### Finding a crystal with a given minimum direct gap among crystals that contain aluminium

The search ran over 13 crystals that contain aluminium, looking for a minimum direct gap of 1.2 eV within 0.2 eV. Candidates were calculated one after another with G0W0@PBE in VASP 6.6.1. Before any of this, the crystal structures had been relaxed with PBEsol.

This was the mean atomic mass we already knew for each candidate:

```
candidate          mean atomic mass (u)
CsAlO2 (Fd-3m)                     48.0
LaAlPbO4 (I4mm)                    62.4
Al3GaB2N6 (P3m1)                   21.4
AlGaCu2O4 (C2/m)                   36.0
AlInCO (P6_3mc)                    42.5
AlGa2Sb2As (P3m1)                  80.8
YAl2GaN4 (P-42m)                   33.6
AlBSbAs (R3m)                      58.6
LaYAl2O6 (P-3m1)                   37.8
Al2AsP (P-4m2)                     40.0
Al2SbAs (Pmn2_1)                   62.7
AlCuO2 (R-3m)                      30.6
Al5GaAs6 (Pmm2)                    54.5
```

The choice was guided by earlier results for crystals that contain aluminium, where those with a higher mean atomic mass mostly had a smaller minimum direct gap. We picked YAl2GaN4 to start with, and it came out at 3.7 eV. It was too high, so we went for a crystal with a higher mean atomic mass. That was Al5GaAs6, at 54.5 u, and it came out at 1.9 eV. We drew a straight line through the last two points, which hit the target at a mean atomic mass of about 62.6 u. The closest remaining candidate was Al2SbAs (62.7 u), and it came out at 1.4 eV. That result met the target, and we were done after three runs.